Finding the biaxial strain in the (110) plane that gives Ti2C (Fd-3m) a chosen volume per atom

I tried to determine the biaxial strain in the (110) plane at which Ti2C (Fd-3m) reaches a volume per atom of 12.93 Å³, allowing a deviation of 0.02 Å³. All runs were done with GFN1-xTB in tblite. Runs were possible only at -1.6, -0.8, 0, +0.8 and +1.6 %, so I had to choose from these values.

For a starting point I chose -1.6 %. This gave 12.51 Å³. The value so far was too low. Since stretching a crystal usually gives it more volume, I moved to 0 %, which gave 12.71 Å³.

Using the last two runs for a linear estimate, I expected the target at roughly +1.76 %. At +1.6 %, the closest setting I had, the result was 12.93 Å³. Because this result is within the tolerance of the target, I did not need any further runs.